Among 12 crystals of space group I4/mmm, a crystal with a density of 15.03 g/cm³, within 0.60 g/cm³, was sought. Candidates were calculated one after another using r2SCAN in VASP. Values of mean atomic mass, available in advance for all candidates, are listed here.

| candidate | mean atomic mass (u) |
|---|---|
| K | 39.1 |
| Ta3N | 139.2 |
| CaF3 | 24.3 |
| Ba | 137.3 |
| CaAl2Cu2 | 44.2 |
| RhIr2B2 | 101.8 |
| SrMg3O4 | 28.1 |
| H | 1.0 |
| Ti3Au | 85.1 |
| Sn | 118.7 |
| K2Cd | 63.5 |
| Pt | 195.1 |

Among crystals of space group I4/mmm, a higher mean atomic mass had mostly gone with a higher density in earlier results, and the choice was guided by this. The search began with H, whose density came out as 0.11 g/cm³. To bring the value up toward the target, Ba was taken next for its higher mean atomic mass of 137.3 u. The result was 3.48 g/cm³. Being too low, the value called for a crystal with a higher mean atomic mass. Pt, at 195.1 u, was chosen and gave 20.95 g/cm³. The value was too high. The search moved to a lower mean atomic mass with Ta3N (139.2 u), which gave 15.11 g/cm³. Ta3N reached the target of 15.03 g/cm³ with a result of 15.11 g/cm³.